# Which pressure gives GeSb2S4 (I-4m2) the wanted lattice parameter a

The target is a lattice parameter a of 5.493 Å for GeSb2S4 (I-4m2), within 0.003 Å, and the setting to find is the pressure. The runs used PBE in CP2K 2026.2. Runs are possible only at 0, 0.5, 1, 1.5 and 2 GPa.

Run one, at 1 GPa: 5.509 Å. The value so far is too high. Since pressure usually shortens the lattice parameters, the next run was 2 GPa, which gave 5.482 Å. From a straight line through the last two points, the target falls at about 1.59 GPa. At 1.5 GPa, the nearest setting, the result is 5.495 Å. That is within the tolerance of the target, so the search ends here.